Among 11 crystals of three elements, a crystal is sought whose maximum atomic spin moment equals 6.6 μB to within 0.2 μB. Candidates are calculated one after the other with PBE+U in VASP.

Earlier calculations provide the volume per atom for each candidate, as given in the following table.

```
candidate  structure  volume per atom (Å³)
V2SO6       P4_2/mnm                  10.2
Gd4Fe3B6        R-3m                  14.1
Ta2MnO7           Cm                  13.4
Eu4PdGe12     I4/mmm                  21.2
GdGa9Co2      P6/mmm                  17.2
Gd2Co5Si8      P-3m1                  14.2
MnCr4O10        C2/m                  13.3
Fe5IrO8           C2                  11.5
Al2Co2O5    P6_3/mmc                  10.5
KCr7O12          R-3                  10.3
BaEu3I8       I4/mmm                  44.4
```

In earlier results for crystals of three elements, the volume per atom and the maximum atomic spin moment mostly rise together: a larger volume per atom goes with a larger maximum atomic spin moment. This is used to select candidates.

The search begins with MnCr4O10, which gives 3.5 μB. With the value too low, Eu4PdGe12 is chosen next for its larger volume per atom of 21.2 Å³. Its result is 6.7 μB. The search is complete, since this crystal meets the target, 6.6 μB.